At which strain along [0001] under uniaxial stress does the volume per atom of Si2GeSn (R3m) attain 24.014 Å³, within a tolerance of 0.010 Å³? This question is addressed by PET-MAD-S 1.6 calculations in UPET. The available runs are restricted to settings of -1, -0.5, 0, +0.5 and +1 %.

An initial calculation at 0 % yields 24.145 Å³.

The value obtained so far is too high. Since stretching a crystal usually gives it more volume, the next run used -1 %, which gave 24.016 Å³. This falls within the tolerance, and the search is accordingly concluded.